**Matching a desired Fermi velocity within crystals of space group R3m that contain nitrogen**

Which of 10 crystals of space group R3m that contain nitrogen has a Fermi velocity of 2.44 ×10⁵ m/s, within 0.20 ×10⁵ m/s? To answer this, the Fermi velocity is calculated candidate by candidate at the PBEsol level using GPAW.

For each candidate, the mean nearest-neighbour distance is already available from earlier calculations and is reported below.

```
candidate  mean nearest-neighbour distance (Å)
VWCN                                      2.06
TiCrCN                                    2.05
BSbN2                                     1.73
TiRuCN                                    2.01
TiMoCN                                    2.11
ZrTaCN                                    2.22
AlCuIN                                    2.11
TiVCN                                     2.08
TiWCN                                     2.12
Zr2CN                                     2.14
```

The choice of candidates is guided by the observation, from earlier results for crystals of space group R3m that contain nitrogen, that a larger mean nearest-neighbour distance tends to coincide with a higher Fermi velocity.

The initial calculation, for TiMoCN, returns a Fermi velocity of 5.31 ×10⁵ m/s. Since the result lies above the target, the next candidate should have a smaller mean nearest-neighbour distance. The choice is TiRuCN (2.01 Å), giving 2.34 ×10⁵ m/s. This crystal therefore meets the criterion of 2.44 ×10⁵ m/s, and the search concludes after two runs.